# Finding the share of Fe replaced by Li that gives Fe (bcc) the maximum atomic spin moment I want

Which share of Fe replaced by Li brings the maximum atomic spin moment of Fe (bcc) to 2.240 μB, within 0.006 μB, can be answered with PBE calculations in GPAW 26.7.0, and that is what was done here. Runs are only possible at 0, 3.12, 6.25 and 12.5 %, so the answer has to come from one of those settings.

A first calculation at 6.25 % comes out at 2.313 μB. The value is above the target. With only one run there is no way to know which direction helps, so a second calculation at 12.5 % follows and yields 2.398 μB. Drawing a straight line through the two most recent points puts the target near 0.9 %, so the next run is at 0 %, the closest setting available, and it yields 2.225 μB. Since the target falls between the values at 0 % and 6.25 %, 3.12 % was chosen as the next point, which yields 2.241 μB. That meets the target: at 3.12 % the value is 2.241 μB, after four runs in total.